This entry searches for the biaxial strain in the (010) plane at which CoNiPt2 (Cmmm) has a volume per atom of 12.78 Å³, within 0.02 Å³. All runs use PBEsol in Quantum ESPRESSO. Runs are available only at -1, 0, +1 and +2 %.

The first run is at 0 %. It gives 12.88 Å³. Current value: too high. It is known that stretching a crystal usually gives it more volume. That points to −1 %, which gives 12.77 Å³. This is within the tolerance. The search ends. By interpolation between runs, the setting for exactly 12.78 Å³ is about −0.91 %.